This memo sets out a search for the strain along [11-20] under uniaxial stress giving MgSnAs2 (R3m) a transverse strain of 0.29 % within 0.05 %, using PBEsol calculations in VASP. For this study, calculations are possible at -1.5, -0.75, +0.75 and +1.5 % and at no other setting.

The first run, at +0.75 %, gives -0.26 %.

With the current result too low, the search moves to -0.75 %, because a crystal that is stretched in one direction usually shrinks across it. The new value is 0.26 %.

This meets the target of 0.29 % within tolerance. The search is complete after two runs.